The question is which of 12 crystals that contain indium has a minimum optical phonon frequency of 45.6 cm⁻¹, within 3.0 cm⁻¹. The minimum optical phonon frequency is calculated for one candidate at a time with MACE-MPA-0+D3(BJ) in MACE. Already known for each candidate is the mean atomic mass, as listed here:

| candidate | structure | mean atomic mass (u) |
|---|---|---|
| Lu2AlGaIn2N6 | Pm | 63.36 |
| Al2InSb3 | P3m1 | 89.01 |
| Ga4InP5 | R3m | 54.86 |
| AlIn3Bi4 | P3m1 | 150.92 |
| ScInO3 | R3c | 41.55 |
| Al5InP6 | P31m | 36.30 |
| Hf2In2O7 | C2/m | 63.51 |
| Y2Al2InN5 | R3m | 41.66 |
| Ga5InAs5P | Cm | 72.42 |
| YInCO | P6_3mc | 57.93 |
| Al2GaIn4P7 | R3m | 57.13 |
| InCu3O2 | P2 | 56.24 |

Since earlier results for crystals that contain indium show that a lower minimum optical phonon frequency is mostly found together with a higher mean atomic mass, the candidates were chosen accordingly.

1. A first calculation for Hf2In2O7 yields 35.7 cm⁻¹.
2. The value is too low. A candidate with a lower mean atomic mass, Ga4InP5 at 54.86 u, was calculated next and yields 46.6 cm⁻¹.

The result lies within tolerance, so this is the crystal being searched for.